### BaAlGe (P-6m2): adjusting share of Ge replaced by Si to reach a set lattice parameter c

We looked for the share of Ge replaced by Si at which BaAlGe (P-6m2) has a lattice parameter c of 5.0881 Å, to within 0.0005 Å, using MACE-MPA-0 in MACE. Calculations could be set up at 0, 33.3, 66.7 and 100 % and at no other settings.

A first run was made at 66.7 % and gave 5.0967 Å. The value was above the target. Since the direction was not yet known, we tried 33.3 % next and got 5.0918 Å. From a linear estimate through the last two runs, the target lay at about 8 %. We ran the nearest available setting, 0 %, and got 5.0879 Å. That result met the target of 5.0881 Å, and no further runs were made.